Which of the zinc-doped crystals has the wanted maximum gap near the Fermi level

Goal: among 15 zinc-doped crystals, find one whose maximum gap near the Fermi level is 1.7 eV within 0.1 eV. Calculations use r2SCAN in VASP 6.6.1, one crystal at a time. Earlier calculations give the change in volume per atom of each candidate. They are listed below.

```
candidate  crystal structure                      defect  change in volume (%)
Cd2HgTe3                  Pm  Zn-doped, cell of 24 atoms                -1.705
Mg2Sn3O8              P6_3mc  Zn-doped, cell of 26 atoms                -0.030
LiGaO2                Pna2_1  Zn-doped, cell of 32 atoms                 2.476
GaAlAs2                   Cm  Zn-doped, cell of 32 atoms                -0.143
LiTaO3                   R3c  Zn-doped, cell of 40 atoms                 0.538
YAlN2                   R-3m  Zn-doped, cell of 28 atoms                -2.473
Li3TaO4                I-43m  Zn-doped, cell of 32 atoms                 0.996
AlCuO2              P6_3/mmc  Zn-doped, cell of 32 atoms                 0.805
InTlSe2               I4/mcm  Zn-doped, cell of 32 atoms                -3.021
Al5InN6                 P31m  Zn-doped, cell of 36 atoms                 0.922
CdHgS2                   R3m  Zn-doped, cell of 28 atoms                -2.088
Al5GaSb6                P3m1  Zn-doped, cell of 36 atoms                -0.345
ScAlInN3                P3m1  Zn-doped, cell of 36 atoms                -1.602
AlGaB4N6                  Pm  Zn-doped, cell of 24 atoms                 5.976
AlPO4                 C222_1  Zn-doped, cell of 24 atoms                -0.113
```

We use a trend from earlier results for zinc-doped crystals: where the change in volume per atom is larger, the maximum gap near the Fermi level is mostly larger.

We calculate Zn-doped ScAlInN3 first and get 1.4 eV. Too low. Next is Zn-doped Al5GaSb6, whose change in volume per atom is larger, at -0.345 %. The result is 0.7 eV. The result for Zn-doped Al5GaSb6 moved away from the target, against the rule of thumb. So the change in volume per atom is not all that counts. We continue. Since the result is too low, the next candidate has a larger change in volume per atom: Zn-doped Li3TaO4, at 0.996 %, giving 3.3 eV. A line through the last two points suggests a change in volume per atom of roughly 0.171 %. Among those left, Zn-doped Mg2Sn3O8 is closest at -0.030 % and gives 2.7 eV. Too high. Next is Zn-doped GaAlAs2, whose change in volume per atom is smaller, at -0.143 %. The result is 1.6 eV. The result meets the target of 1.7 eV, so this is our crystal.